The question now is which of 9 crystals of three elements has a volume per atom of 18.46 Å³, to within 0.30 Å³. I calculate the volume per atom with PBE in VASP, one candidate at a time. What I have to start with is the mean atomic mass of each candidate, listed below.

```
candidate   structure  mean atomic mass (u)
LaCo3As3     P6_3/mmc                 77.21
Nd2Co12Os5       R-3m                102.46
Al2InN3        I4/mmm                 35.13
NbSi7C8           R3m                 24.10
In3Cu3Sb2        Pmm2                 97.33
Ti2FeRu        P4/mmm                 63.16
Er2Ga12Ni      P4/nbm                 81.99
NiCu6Pt         Fm-3m                 79.38
Ti3AlGe2     P6_3/mmc                 52.64
```

Within crystals of three elements, earlier results point to a trend: the mean atomic mass and the volume per atom mostly increase together. I choose the next candidate with this in mind.

The first candidate is In3Cu3Sb2. It gives 23.04 Å³.

That is too high, so I turn to a crystal with a lower mean atomic mass: LaCo3As3, at 77.21 u. It gives 18.39 Å³.

This is near enough to 18.46 Å³, and I take this crystal as the one sought.